At which pressure does the volume per atom of TaAgW3 (Cm) reach 15.75 Å³, within 0.02 Å³? This is determined by calculations with PBEsol in VASP. The available settings are limited to 0, 2.5, 5 and 7.5 GPa.

A first run at 2.5 GPa gives 16.04 Å³. Result so far: too high. It is known that pressure lowers the volume per atom. Accordingly, 7.5 GPa was run next and gave 15.75 Å³. This is within the tolerance, and the search ends.